**Reaching a chosen band gap in Rb2S (antifluorite) by adjusting pressure**

The question here concerns Rb2S (antifluorite): what pressure brings its band gap to 2.347 eV, give or take 0.050 eV? Calculations with revPBE+D3(BJ), carried out in CP2K 2026.2, provide the answer. In answering it, we can draw only on calculations at 0, 2, 4, 6 and 8 GPa, the settings at which runs are possible.

We begin at 4 GPa, where the calculation yields 2.629 eV. The result is too high, but a single run leaves the direction open. A second calculation at 8 GPa gives 2.886 eV. If the last two results are joined by a straight line, the target falls at about −0.4 GPa. The closest setting on offer is 0 GPa, which gives 2.212 eV. A linear estimate from the last two runs places the target at roughly 1.6 GPa, so the next run is at the nearest available setting, 2 GPa. It gives 2.453 eV. In the end, no setting qualifies. The target of 2.347 eV falls between the results for the adjacent settings 0 GPa and 2 GPa, and both lie outside the tolerance. The closest result belongs to 2 GPa, namely 2.453 eV, and linear interpolation between the two indicates that the target would be met at about 1.1 GPa.

The runs described above are gathered in the table that follows, arranged in the order in which they were performed.

```json
[
  {"pressure (GPa)": 4, "band gap (eV)": 2.629},
  {"pressure (GPa)": 8, "band gap (eV)": 2.886},
  {"pressure (GPa)": 0, "band gap (eV)": 2.212},
  {"pressure (GPa)": 2, "band gap (eV)": 2.453}
]
```